**Search among crystals of space group P-4m2 that contain phosphorus for a target elastic constant C11**

Target: an elastic constant C11 of 140.77 GPa (within 1.00 GPa) among 11 crystals of space group P-4m2 that contain phosphorus. Candidates are calculated one at a time with PET-OMAD-S using UPET 0.3.1.

Known mean nearest-neighbour distance of the candidates, from earlier calculations:

| candidate | mean nearest-neighbour distance (Å) |
|---|---|
| GaInAsP | 2.468 |
| AlIn5P6 | 2.503 |
| Ga4AsP3 | 2.370 |
| Ga2SbP | 2.456 |
| Na2InCuP2 | 2.707 |
| GaIn3As2P2 | 2.523 |
| Ga3InTl2P6 | 2.428 |
| In2AsP | 2.576 |
| Ga2PN | 2.096 |
| Al4SbP2N | 2.255 |
| AlInP2 | 2.421 |

Within crystals of space group P-4m2 that contain phosphorus, earlier data link a larger mean nearest-neighbour distance with a lower elastic constant C11 in most cases. This guides the choice, and the rule is not applied beyond crystals of space group P-4m2 that contain phosphorus. Starting with Ga2PN, the calculated elastic constant C11 is 223.52 GPa. The next candidate, GaInAsP, has a larger mean nearest-neighbour distance of 2.468 Å and gives 116.01 GPa. A straight line through the last two results puts the target at a mean nearest-neighbour distance of about 2.382 Å. Ga4AsP3 comes nearest among those left (2.370 Å) and gives 140.44 GPa. With this result the crystal meets the target of 140.77 GPa, after three runs in all.